I searched for the strain along [001] under uniaxial stress that gives Ba2ZrPbO6 (P4/mmm) a mean nearest-neighbour distance of 2.2795 Å, accepting a deviation of 0.0009 Å. All runs used PBEsol with VASP 6.6.1. The available settings are limited to -3, -1.5, 0, +1.5 and +3 %, so the answer has to be taken from among these.

At 0 %, the calculation gives 2.2706 Å.

At this point the result is too low. It is known that stretching a crystal usually moves its atoms apart, so the search moves to +1.5 %. This gives 2.2768 Å.

The last step went the right way but not far enough, so the next run was at +3 %, further on. It gave 2.2790 Å.

The target is met at +3 %, where the calculation gives 2.2790 Å. In total, three runs were made.